### Determination of the pressure at which HfSn3O8 (Pmmm) attains a specified minimum direct gap

At what pressure does the minimum direct gap of HfSn3O8 (Pmmm) reach 1.192 eV, within 0.010 eV? Calculations with PBE in CP2K 2026.2 are used to answer this. Structural relaxation had been carried out earlier with PBEsol. Runs can be performed only at 0, 1.5, 3, 4.5 and 6 GPa.

The initial run is made at 0 GPa and gives 0.983 eV.

The search began at the end of the range. That first value was too low. So the remaining settings all lie on one side. Next comes 1.5 GPa, which gives 1.038 eV.

A linear estimate from the last two results places the target near 5.7 GPa. The closest setting that can be used is 6 GPa, which yields 1.192 eV.

This falls within the tolerance of the target, so the search ends.